# Looking through crystals that contain nitrogen for a target density

You wanted to know which of the 14 crystals that contain nitrogen has a density of 10.28 g/cm³, within 0.30 g/cm³. Since the density has to be calculated for one candidate at a time, I ran them one after another with PBEsol in VASP 6.6.1.

The table below lists the mean atomic mass of each candidate, which was already known.

```
candidate	mean atomic mass (u)
Ga2B2PN3 (P3m1)	29.26
CrMoCN (P-6m2)	43.49
ScInN2 (I-42d)	46.95
Y3InN4 (Pm-3m)	54.70
Hf2TiVN4 (I4/mmm)	63.98
In6Sb5N (Pm)	109.31
ZrHfCN (P3m1)	73.93
Zr4PN3 (Pm-3m)	54.74
MgZnNF (P3m1)	30.67
YGaIn2N4 (I-4)	55.54
V7WN8 (P-3m1)	40.78
ZrHf4N5 (I4/mmm)	87.52
TiTaVN3 (P-6)	53.63
Al2AsN (F-43m)	35.72
```

Earlier results for crystals that contain nitrogen show that those with a higher mean atomic mass mostly have a higher density, and I used this to guide the choice.

The search began with Ga2B2PN3, at 4.80 g/cm³. This was too low, which called for a higher mean atomic mass. I chose ZrHfCN at 73.93 u, and the result was 10.19 g/cm³. That matches 10.28 g/cm³, so this crystal is the one the search was after.